Among 11 crystals of space group P2_1/c that contain oxygen, the aim is to find a crystal with a maximum zone-centre phonon frequency without LO shift of 755.42 cm⁻¹, within 7.00 cm⁻¹. The calculations use MACE-MPA-0 in MACE and treat one candidate at a time. For each candidate, the mean nearest-neighbour distance is already known from earlier calculations and is given below.

| candidate | mean nearest-neighbour distance (Å) |
|---|---|
| CaSc2ZrO6 | 2.0792 |
| Sr2ZrHfO6 | 2.1918 |
| La2ScInO6 | 2.1776 |
| HfZn2SnO6 | 2.0457 |
| VWO4 | 1.9922 |
| TaSbO | 2.2898 |
| CaLa2HfO6 | 2.1731 |
| HfGeO4 | 1.9419 |
| CaLa2SnO6 | 2.1766 |
| Sn2As2O7 | 1.7906 |
| La2ScGaO6 | 2.1086 |

Since earlier results for crystals of space group P2_1/c that contain oxygen show that those with a larger mean nearest-neighbour distance mostly have a lower maximum zone-centre phonon frequency without LO shift, the mean nearest-neighbour distance of each candidate offered a guide to where its maximum zone-centre phonon frequency without LO shift would lie. Starting with Sn2As2O7, the calculation gives 862.41 cm⁻¹. The result lies above the target. The next candidate therefore has a larger mean nearest-neighbour distance: HfGeO4, at 1.9419 Å, which gives 758.94 cm⁻¹. With this, the search has found the crystal it was looking for after two runs.